**A target formation energy among crystals of space group Cm that contain phosphorus**

We search among 12 crystals of space group Cm that contain phosphorus for one with a formation energy of -0.515 eV/atom within 0.020 eV/atom, computing one candidate at a time with SevenNet-0 in SevenNet.

We start from the mean atomic mass, which is known for all candidates:

| candidate | mean atomic mass (u) |
|---|---|
| Ga4AsP3 | 55.8 |
| Al5Ga3SbP7 | 42.7 |
| Ga3As2P | 65.0 |
| AlIn4SbP4 | 73.2 |
| Al4AsP3 | 34.5 |
| Al3In3SbAs4P | 73.2 |
| Al2Ga4As3P3 | 54.2 |
| Nb3AsP2 | 69.3 |
| In4AsP3 | 78.4 |
| In6SbAs4P | 95.1 |
| In6PN5 | 65.8 |
| Al6Ga2SbP7 | 40.0 |

Among crystals of space group Cm that contain phosphorus, a higher mean atomic mass mostly goes with a higher formation energy, according to earlier results. We use this to pick the next candidate.

For In4AsP3, the first candidate, we obtain a formation energy of -0.218 eV/atom.

The result lies above the target. We move to a lower mean atomic mass and choose Ga4AsP3 (55.8 u), which yields -0.409 eV/atom.

A straight line through the last two results puts the target at a mean atomic mass of about 43.3 u. Among the remaining candidates Al5Ga3SbP7 comes nearest (42.7 u), and it gives -0.491 eV/atom.

Drawing a straight line through the last two results, we expect the target at a mean atomic mass of about 38.9 u. The nearest candidate left is Al6Ga2SbP7 (40.0 u), which yields -0.518 eV/atom.

The result lies within the tolerance. We take this crystal as the answer and end the search.